At which biaxial strain in the (001) plane does the volume per atom of BaSrZn2S2O2 (Amm2) come to 18.196 Å³, within 0.030 Å³? I used PET-OMat-S+D3(BJ) calculations in UPET to find out. Calculations are possible at -2.25, -1.5, -0.75 and 0 % only, and at no other setting.

I started at 0 %, which gives 18.460 Å³. The current value is too high. From physics, stretching a crystal usually gives it more volume. The next setting is therefore -1.5 %, and there the value is 18.134 Å³.

Since the target falls between the results at -1.5 % and 0 %, the next run was at -0.75 %, between the two. The result is 18.296 Å³. The search ends here without a match. -1.5 % and -0.75 % are neighbours among the available settings, and 18.196 Å³ lies between their results. Neither result is within the tolerance. Of the two, -1.5 % comes closest with 18.134 Å³. A linear interpolation places the target at about -1.21 %.